**Finding the biaxial strain in the (11-20) plane that sets the mean nearest-neighbour distance of GaN (wurtzite)**

This search determines the biaxial strain in the (11-20) plane that brings the mean nearest-neighbour distance of GaN (wurtzite) to 1.961 Å (tolerance 0.002 Å). Each run is a MACE-MPA-0+D3(BJ) calculation in MACE. Runs are available only at -3, -1.5, 0, +1.5 and +3 %.

Run 1 at 0 %: 1.948 Å. The last result is too low. Given that stretching a crystal usually moves its atoms apart, the search continues with +3 %. The result there is 1.968 Å.

A linear estimate from the last two runs puts the target near +2.0 %. The closest setting available is +1.5 %, and it yields 1.957 Å. Between the adjacent settings +1.5 % and +3 % the result crosses 1.961 Å, yet neither run is within the tolerance. Of the two, +1.5 % is closer, giving 1.957 Å. A linear estimate puts the crossing at about +2.0 %.